## Finding the biaxial strain in the (11-20) plane that gives Ti2Ta3V2C7 (R-3m) a chosen mean nearest-neighbour distance

At which biaxial strain in the (11-20) plane does the mean nearest-neighbour distance of Ti2Ta3V2C7 (R-3m) reach 2.149 Å, to within 0.001 Å? We answer this with PBEsol calculations in the unnamed plane-wave code. The set of possible settings is limited to -1.5, -0.75, 0, +0.75 and +1.5 %.

At 0 %, the first result is 2.146 Å.
The current result is too low. We know that stretching a crystal usually moves its atoms apart, so we move to +0.75 %, and the value there is 2.149 Å.
That is within the tolerance, which ends the search after two runs.